**Screening of crystals that contain gallium for a target effective hole mass**

Calculations with PBEsol in GPAW 26.7.0 are made, candidate by candidate, to find which of 15 crystals that contain gallium reaches an effective hole mass of 0.505 mₑ within 0.030 mₑ. The table below lists the band gap of each candidate, taken from earlier calculations.

| candidate | band gap (eV) |
|---|---|
| Ga2AsP (Cm) | 0.950 |
| Al2GaInS6 (R3) | 1.607 |
| ZnBeGaCuS4 (I-4) | 1.857 |
| Ga4Te5Se (P1) | 0.679 |
| Al3GaIn4As8 (I-4m2) | 0.381 |
| GaInCdSe4 (I-4) | 1.096 |
| Ga2Cd2BiSbS8 (C2) | 0.904 |
| MgGa2Se2S2 (C2) | 2.238 |
| AlGa3Sb4 (P-43m) | 0.321 |
| ScAlGaInS6 (Cm) | 1.364 |
| NaGaH4 (P4_2/nmc) | 3.557 |
| Rb3Ga4TlTe4Se4 (C222) | 1.254 |
| Zn2GaCuS4 (I-42m) | 1.235 |
| RbGaH4 (I-4m2) | 3.657 |
| AlGa3TeSeS2 (P1) | 1.284 |

The choice is guided by earlier results for crystals that contain gallium, in which a larger band gap mostly came with a larger effective hole mass.

The effective hole mass of GaInCdSe4, taken first, comes out as 0.250 mₑ.

As the last value lies below the target, MgGa2Se2S2, with a larger band gap of 2.238 eV, follows. It yields 0.530 mₑ.

The target of 0.505 mₑ is met, so this is the crystal that was looked for.